**Which pressure gives TiTaNb2N4 (P4/mmm) the wanted lattice parameter c**

At what pressure does the lattice parameter c of TiTaNb2N4 (P4/mmm) come to 8.5986 Å within 0.0030 Å? I determined this with PBEsol calculations in GPAW. The available runs cover 0, 1.5, 3, 4.5 and 6 GPa and nothing in between.

Starting at 0 GPa, I obtain 8.6502 Å. With the value too high, I used what is known from physics: pressure usually shortens the lattice parameters. That pointed me to 3 GPa, and the run gave 8.6245 Å.

From a straight line through the last two runs I expect the target near 6.0 GPa, so I go to 6 GPa, the closest available. The result is 8.6000 Å. This lies close enough to the target of 8.5986 Å, and I stopped after three runs.

For reference, here are all the runs from this entry, in the order they were made.

```
pressure (GPa),c (Å)
0,8.6502
3,8.6245
6,8.6000
```